# Screening films with (10-10) faces that contain selenium for a target surface energy

The task is to find, among 9 films with (10-10) faces that contain selenium, one whose surface energy is 0.13 J/m² within 0.01 J/m². Calculations use PBE in GPAW, one crystal at a time.

For each candidate, the mean nearest-neighbour distance from earlier calculations is as follows.

| candidate | crystal structure | film | mean nearest-neighbour distance (Å) |
|---|---|---|---|
| TlSe(10-10) | P6_3/mmc | 4.5 Å | 2.964 |
| CdSe(10-10) | wurtzite | 3.8 Å | 2.600 |
| ZnPbSeS(10-10) | P6_3mc | 3.4 Å | 2.470 |
| ZnSe(10-10) | wurtzite | 14.0 Å | 2.439 |
| Mg3Cd3Te2SeS3(10-10) | P31m | 13.0 Å | 2.527 |
| HgSe(10-10) | P3_221 | 12.4 Å | 2.501 |
| CuSe(10-10) | NiAs type | 13.4 Å | 2.561 |
| Zn3Se2S(10-10) | P6_3mc | 6.9 Å | 2.356 |
| MgZnSe2(10-10) | P6_3mc | 3.6 Å | 2.426 |

Earlier results for films with (10-10) faces that contain selenium show that those with a larger mean nearest-neighbour distance mostly have a lower surface energy. This guides the choice here.

For HgSe(10-10), the first candidate, the result is 0.15 J/m². Above the target. A larger mean nearest-neighbour distance is tried with CuSe(10-10) (2.561 Å), which gives 0.41 J/m². The result for CuSe(10-10) moved away from the target, against the rule of thumb. Mean nearest-neighbour distance is not all that counts. The search goes on. With the result too high, TlSe(10-10) is chosen for its larger mean nearest-neighbour distance of 2.964 Å. It yields 0.14 J/m². That matches the target of 0.13 J/m², so this is the crystal sought. The search ends after three runs.